This search looks for the pressure that gives Mg2SiO4 (Pnma) a density of 3.362 g/cm³. The tolerance is 0.007 g/cm³. Each run uses PBEsol in VASP. Only 0, 1.5, 3, 4.5 and 6 GPa can be used. Other settings are not available for runs.

First run: at 0 GPa, the value is 3.219 g/cm³.

So far the result is too low. Since pressure raises the density, the search moves to 3 GPa. That run gives 3.293 g/cm³.

A straight line through the last two runs reaches the target at about 5.8 GPa. The nearest available setting is 6 GPa. It gives 3.362 g/cm³.

That is close enough to 3.362 g/cm³. No further runs are needed.